I want to know at which biaxial strain in the (100) plane the minimum direct gap of ZrO2 (Pca2_1) reaches 3.745 eV, within 0.010 eV. I answer this with PBE calculations in VASP 6.6.1. The available runs cover 0, +1, +2 and +3 % and nothing in between.

At 0 % the result is 3.964 eV. My first run used a setting at one end of the available range, and the value came out too high. That left only the settings on one side. I ran +1 % next, and it gave 3.933 eV. Since the last step fell short, I continue to +2 % and get 3.881 eV.

The last step went the right way but not far enough, so I go further, to +3 %. It gives 3.743 eV. This lies close enough to the target of 3.745 eV, and I stopped after four runs. An interpolation between the runs puts exactly 3.745 eV at about +2.99 %.